The aim is to identify, among 8 crystals that contain barium, one with an effective electron mass of 0.30 mₑ within 0.01 mₑ. The candidates are calculated one after the other with revTPSS in VASP 6.6.1. All calculations were performed on structures that had been relaxed with PBE beforehand. For each candidate, the minimum direct gap has already been calculated. The values are given below.

```
candidate	structure	minimum direct gap (eV)
Ba2TiPbO6	Fm-3m	1.4
CsBa2AsCl2	P-6m2	1.3
Ba3Zr2HfO9	P-3m1	3.6
BaSrF4	R-3m	6.9
BaSrHf2O6	P4/mmm	4.0
BaCa7Zn4S12	Pm	2.4
BaZn4Pb7S12	Pm	1.6
BaSrTi2O6	Pm	2.7
```

In earlier results for crystals that contain barium, the effective electron mass mostly rises with the minimum direct gap, a larger minimum direct gap going with a larger effective electron mass. This trend guides the selection.

The search begins with BaSrHf2O6, and its effective electron mass is found to be 0.47 mₑ. A crystal with a smaller minimum direct gap is needed because the last value is too high. The choice falls on BaZn4Pb7S12 (minimum direct gap 1.6 eV), which gives 0.30 mₑ. With this, the crystal that was sought has been found.